Band gap of RbI (rock salt) as a function of share of I replaced by Br

The question is this. At what share of I replaced by Br does the band gap of RbI (rock salt) reach 3.78 eV, within 0.02 eV? We answer it with PBEsol calculations in VASP 6.6.1. Only a fixed set of settings is allowed: 0, 25, 50, 75 and 100 %.

A first calculation at 75 % gives 4.03 eV.

The result lies above the target, and one run gives no direction. So we also run at 100 %, which gives 4.22 eV.

A linear estimate from the last two points puts the target near 42 %. We run at 50 %, the closest setting on offer, and get 3.91 eV.

Fit a straight line to the last two points. It meets the target at about 29 %. So the next run is at 25 %, the nearest setting, and gives 3.85 eV.

The value moved towards the target but did not reach it. So we carry on to 0 %. It gives 3.79 eV.

The target is met, so the search finishes.